The question is simple to state: what strain along [100] under uniaxial stress gives LaYSc2O6 (Cm) a band gap of 4.774 eV, to within 0.006 eV? Calculations with HSE06 in VASP provide the answer. All structures come from an earlier relaxation with r2SCAN. For this question, I am limited to 0, +0.75, +1.5 and +2.25 %.

A run at +0.75 % comes first, and it yields 4.813 eV. Since the result lies above the target and one run says nothing about the direction, I add a run at 0 %, which gives 4.774 eV. This is within the tolerance, so the search ends here.